The task: find the pressure at which LaB6 (Pm-3m) has a mean nearest-neighbour distance of 1.81 Å, give or take 0.01 Å. Calculations with PBEsol, run in VASP, will answer it. Before you choose, check which settings are available. The calculations exist only for 0, 2.5, 5 and 10 GPa.

Our first try is at 0 GPa, and it gives 1.85 Å. So far the value is too high. Since pressure usually brings the atoms closer together, the next setting should lie on the side this points to, so we try 2.5 GPa. It gives 1.84 Å. From the last two runs, a linear estimate puts the target at roughly 10.0 GPa. We take 10 GPa, the nearest available setting, and obtain 1.81 Å. This result is close enough to the target of 1.81 Å, and the search stops here after three runs.